Among 10 crystals of three elements, we search for one with a density of 3.4 g/cm³ within 0.2 g/cm³, calculating each candidate separately with PBEsol in VASP. Below, the table lists the mean atomic mass of each candidate, which is already known.

```
candidate,mean atomic mass (u)
YAuPb (half-Heusler),164
HfTiSi4 (Amm2),56
MgCd3O4 (Pm),53
SrGa2Te4 (Cccm),105
ZnBeS2 (P-6m2),35
BaMnO3 (cubic perovskite),48
Mn3WSb4 (P2/m),104
Mg3SbH3 (Pm-3m),28
FeBiSe3 (R3m),100
Ca4TeSe3 (Pm-3m),66
```

Earlier results for crystals of three elements show that those with a higher mean atomic mass mostly have a higher density. This was used to guide the choice of the next candidate.

We start with YAuPb, which gives a density of 10.7 g/cm³.

The value lies above the target. The next candidate, BaMnO3, has a lower mean atomic mass of 48 u and gives 6.7 g/cm³.

The result is above the target, so we choose a crystal with a lower mean atomic mass, namely Mg3SbH3 (28 u). It gives 2.3 g/cm³.

From a straight line through the last two results, the target should lie at a mean atomic mass of about 33 u. ZnBeS2, at 35 u, is the nearest of those left and gives 3.3 g/cm³.

This crystal is therefore the one the search was looking for.